We want the pressure at which In5SbP2N2 (R3m) has a mean nearest-neighbour distance of 2.333 Å, give or take 0.002 Å, and find it with r2SCAN in VASP. Only the settings 0, 1, 2, 3 and 4 GPa are available for runs.

The first run, at 2 GPa, gives 2.341 Å. The current value is too high. It is known that pressure usually brings the atoms closer together, so 4 GPa is the sensible next step. The run at 4 GPa gives 2.327 Å. On a straight line through the two most recent points, the target would be met at about 3.1 GPa. The closest available setting, 3 GPa, gives 2.334 Å. That is within the tolerance, and the search is complete.

Here is the full list of runs from this section, in the order they were run.

| pressure (GPa) | mean nearest-neighbour distance (Å) |
|---|---|
| 2 | 2.341 |
| 4 | 2.327 |
| 3 | 2.334 |